Matching a required band gap within a set of crystals that contain boron

Aim: among 9 crystals that contain boron, find one with a band gap of 0.86 eV (tolerance 0.20 eV). Each candidate is calculated in turn with HSE06, using VASP 6.6.1. The crystal structures used here come from relaxations done with PBEsol.

Known mean atomic mass for all candidates:

| candidate | structure | mean atomic mass (u) |
|---|---|---|
| Al4GaBN6 | P3m1 | 22.71 |
| GaB3Sb4 | P-43m | 73.65 |
| AlBAsN | R3m | 31.68 |
| AlB3N4 | P-43m | 14.43 |
| AlB4Sb4N | R3m | 57.13 |
| Na2BH4ClO4 | P4/nmm | 13.36 |
| GaB2P3 | Imm2 | 30.71 |
| InBAsP | Pmm2 | 57.88 |
| In3BP4 | P-43m | 59.90 |

Guide for the search: among crystals that contain boron, the mean atomic mass and the band gap have mostly moved in opposite directions in earlier results, a higher mean atomic mass going with a smaller band gap.

Began with GaB3Sb4 and got 0.25 eV. Since the last result is too low, tried InBAsP (a lower mean atomic mass, 57.88 u) and got 0.00 eV. This went the wrong way. InBAsP does not follow the rule, so there is more to it than the mean atomic mass. Search continues. Since the last result is too low, tried AlB4Sb4N (a lower mean atomic mass, 57.13 u) and got 0.00 eV. Result below target. Next candidate AlBAsN, whose mean atomic mass of 31.68 u is lower. It gives 0.98 eV. Match found: this is the crystal that was looked for. Search closed.